# Setting the mean nearest-neighbour distance of BaHf2PbO6 (P4/mmm) by adjusting the biaxial strain in the (110) plane

Here I determine the biaxial strain in the (110) plane at which BaHf2PbO6 (P4/mmm) reaches a mean nearest-neighbour distance of 2.2651 Å, within 0.0005 Å, by calculation with MACE-MPA-0 in MACE 0.3.16. I can only carry out calculations at 0, +0.75, +1.5 and +2.25 % and at no other setting.

My first calculation is at 0 %, and the result is 2.2595 Å. So far the value is too low. From physics, stretching a crystal usually moves its atoms apart. I therefore continue with +0.75 %, and the result is 2.2640 Å.

The result improved but is not there yet, so I continue in the same direction to +1.5 %, finding 2.2666 Å. The results for +0.75 % and +1.5 % lie on either side of the target of 2.2651 Å, and there is no setting between them. Neither is within the tolerance. The closer one is +0.75 %, with 2.2640 Å. By linear interpolation the target corresponds to about +1.07 %.